Target: a density of 6.797 g/cm³ for SnC (zinc blende), within 0.030 g/cm³. The setting varied is pressure, and each run uses PBE in VASP 6.6.1. The choice of setting is confined to 0, 4, 8 and 12 GPa.

First run: 6.595 g/cm³ at 0 GPa. Because pressure raises the density, a value that is too low points towards 4 GPa. That setting yields 6.798 g/cm³.

That is close enough to 6.797 g/cm³, and the search finishes here. An exact value of 6.797 g/cm³ would lie at roughly 3.98 GPa, interpolated between runs.